The task is to find, among 12 crystals of the WC type, one whose maximum zone-centre phonon frequency without LO shift is 310.0 cm⁻¹ within 10.0 cm⁻¹. Candidates are calculated one by one with PET-OMAD-S, using UPET.

Values of the volume per atom, known from earlier calculations, are available for all candidates and are gathered below.

| candidate | volume per atom (Å³) |
|---|---|
| AlSn | 24.332 |
| LiMg | 20.880 |
| MoN | 9.893 |
| YNb | 22.564 |
| LiPd | 13.481 |
| CuPt | 13.405 |
| MgBi | 26.735 |
| MgPt | 15.937 |
| TiSe | 16.470 |
| NbP | 15.534 |
| NbN | 10.668 |
| WP | 14.239 |

Among crystals of the WC type, a larger volume per atom has mostly gone together with a lower maximum zone-centre phonon frequency without LO shift in earlier results, and the search makes use of this.

1. For MoN, the first candidate, the calculation gives 485.6 cm⁻¹.
2. This is too high, so a crystal with a larger volume per atom comes next: MgPt, with 15.937 Å³. It gives 306.5 cm⁻¹.

That matches the target of 310.0 cm⁻¹ within the tolerance, so this is the crystal that was looked for.